Tuning the density of MoC (WC type) by biaxial strain in the (0001) plane

At which biaxial strain in the (0001) plane does the density of MoC (WC type) reach 8.77 g/cm³, within 0.02 g/cm³? LDA calculations in Quantum ESPRESSO 7.5 answer this. Calculations are available only at -0.75, 0, +0.75 and +1.5 %.

A first calculation at 0 % yields 8.97 g/cm³. The value so far is too high. Since stretching a crystal usually lowers its density, the next run uses +0.75 %, which gives 8.86 g/cm³. Drawing a straight line through the last two runs puts the target near +1.36 %. The closest available setting is +1.5 %, which gives 8.76 g/cm³. This is within the tolerance of the target, and the search ends after three runs.